Which biaxial strain in the (0001) plane brings the mean nearest-neighbour distance of InCo3PbS2 (R-3m) to 2.281 Å, within 0.001 Å? Calculations with PBEsol, carried out in VASP 6.6.1, settle this. Runs are possible at -4.5, -3, -1.5 and 0 % and at no other setting.

We begin at 0 %. The result is 2.295 Å. The value so far is too high. It is known that stretching a crystal usually moves its atoms apart. The next setting is therefore -1.5 %, on the side this points to. It gives 2.288 Å. A straight line through the last two runs reaches the target at about -3.0 %. The nearest available setting is -3 %, and it gives 2.281 Å. This value is close enough to the target of 2.281 Å. No further run is needed.